For SiGe (zinc blende), the thickness of a hydrogen-capped film with (110) faces is sought at which the electron affinity equals 3.65 eV within 0.02 eV. The search uses LDA as implemented in VASP. Note on method: the structures were relaxed with PBEsol ahead of, and independently of, the calculations reported here. It should be borne in mind that the workflow permits runs at 5.9, 7.9, 9.8 and 11.8 Å alone.

A first calculation at 11.8 Å returns 3.70 eV.

Next is 9.8 Å, which gives 3.64 eV. It was chosen because the first run, at an extreme of the range, gave a value above the target, so only one side of the range was left to search.

The result is within tolerance, which concludes the search.